# Finding the wanted band gap among crystals that contain hafnium

Which of 10 crystals that contain hafnium has a band gap of 3.574 eV, within 0.090 eV? We calculate the band gap for one candidate at a time with HSE03 in VASP. All structures had been relaxed beforehand with PBEsol.

The following table gives the known mean atomic mass for each candidate.

```
candidate	mean atomic mass (u)
Ba2HfTiO6 (Pmm2)	59.70
Zr2HfTiO8 (I-42m)	44.73
ZrHfTi2O8 (C222)	41.12
BaSrHf2O6 (Fm-3m)	67.79
Sr2HfTiO6 (P4/m)	49.76
CeHfO4 (C2/c)	63.77
Hf2TiSnO8 (Cm)	54.30
HfTiPb2O6 (Amm2)	73.68
HfTiPb2O6 (P4/mmm)	73.68
HfWN2 (P3m1)	97.59
```

Earlier results for crystals that contain hafnium show that those with a higher mean atomic mass mostly have a smaller band gap. This guides the choice of the next candidate.

Starting with CeHfO4, we get 3.357 eV.

The result falls short of the target. We pick a crystal with a lower mean atomic mass, Ba2HfTiO6 at 59.70 u, and obtain 3.539 eV.

This crystal is the one that was looked for, and the search ends.